Which of 11 crystals that contain selenium has an elastic constant C13 of 35.81 GPa, within 1.00 GPa? We calculate the elastic constant C13 one candidate at a time with r2SCAN in VASP 6.6.1.

Earlier calculations provide the volume per atom for every candidate, as summarised below.

\begin{tabular}{lrr}
\hline
candidate & structure & volume per atom (Å³) \\
\hline
ZrSiSe & P4/nmm & 18.6 \\
Hg4SeS3 & P3m1 & 27.0 \\
MgCdSe2 & R3m & 27.5 \\
Mg3HgSeS3 & P3m1 & 24.3 \\
TaSe4 & P4/mcc & 22.9 \\
Be2Cd3Se4S & I-4m2 & 23.0 \\
Ga4SeC2S & I-4 & 16.4 \\
Hg2SeS & P3m1 & 27.9 \\
AlCuHg2Se4 & I-4 & 25.3 \\
Hg6Se5S & R3 & 29.1 \\
Al3CuAs2Se2 & P-4m2 & 22.2 \\
\hline
\end{tabular}

Earlier results for crystals that contain selenium show that those with a larger volume per atom mostly have a lower elastic constant C13, and this guided the choice of candidates.

The first calculation, for Be2Cd3Se4S, yields 53.84 GPa. This is too high, so a crystal with a larger volume per atom comes next: Hg4SeS3, whose volume per atom is 27.0 Å³. It gives 40.62 GPa. Since the result lies above the target, we turn to a crystal with a larger volume per atom, namely Hg2SeS (27.9 Å³), which yields 38.91 GPa. The value exceeds the target, so the next candidate has a larger volume per atom. This is Hg6Se5S, with 29.1 Å³, and it gives 35.83 GPa. This crystal therefore meets the target of 35.81 GPa, which completes the search after four runs.